The task is to find the pressure at which WP2 (C2/m) has a mean nearest-neighbour distance of 2.373 Å. A deviation of 0.001 Å is allowed. Each run uses PBE in VASP. Settings in between cannot be run. The allowed settings are 0, 1.5, 3, 4.5 and 6 GPa.

We start at 4.5 GPa. The result is 2.379 Å.

Our value is too high. It is known that pressure usually brings the atoms closer together. This points to 6 GPa as the next setting. With 6 GPa, the value is 2.374 Å.

The result agrees with 2.373 Å within the tolerance. The search ends after two runs.